Here's a search for the volume per atom at which Te (bcc) has a pressure of 10.0 GPa (tolerance 0.9 GPa). All runs are r2SCAN, done in the unnamed code. The calculations can only be done at 25.095, 26.235, 27.376, 29.657, 31.939 and 36.696 Å³. Any answer has to come from that set.

I started at 36.696 Å³ and got -7.6 GPa.
The value so far is too low. Since a smaller volume means a higher pressure, the next setting to try is 31.939 Å³, which gave -4.9 GPa.
That was a step in the right direction but too small. At 29.657 Å³, further on, the result is -2.0 GPa.
Right direction, not enough distance. Going further to 26.235 Å³ gives 6.0 GPa.
Drawing a straight line through the last two results puts the target at roughly 24.5 Å³. The closest available setting, 25.095 Å³, gives 10.1 GPa.
This one is inside the tolerance, which ends the search.